Using GFN1-xTB in tblite, we seek the biaxial strain in the (10-10) plane for which the mean nearest-neighbour distance of Si4SnC5 (R3m) comes to 1.947 Å, allowing a tolerance of 0.001 Å. Because the runs could be performed only at -1.5, -0.75, 0, +0.75 and +1.5 %, the search for the wanted value is restricted to these settings.

We begin at 0 %, which yields 1.935 Å.
The value so far was too low. Because stretching a crystal usually moves its atoms apart, the next run used +0.75 %, which gave 1.942 Å.
Drawing a straight line through the last two results places the target near +1.29 %. The run at +1.5 %, the nearest possible setting, gives 1.947 Å.
The value is therefore acceptable, and the search concludes after three runs in total.